The task is to determine the pressure that brings the density of H9C11O (P-1) to 1.54 g/cm³, allowing a deviation of 0.01 g/cm³. Each run is an rVV10 calculation in the unnamed code. Consider only 0, 1, 2, 3 and 4 GPa, since runs at any other setting are not possible here.

We begin at 0 GPa and obtain 1.38 g/cm³. With the value too low, the next setting is chosen on the side indicated by the fact that pressure raises the density. This is 2 GPa, and the result is 1.53 g/cm³. The tolerance is satisfied, and the search is complete.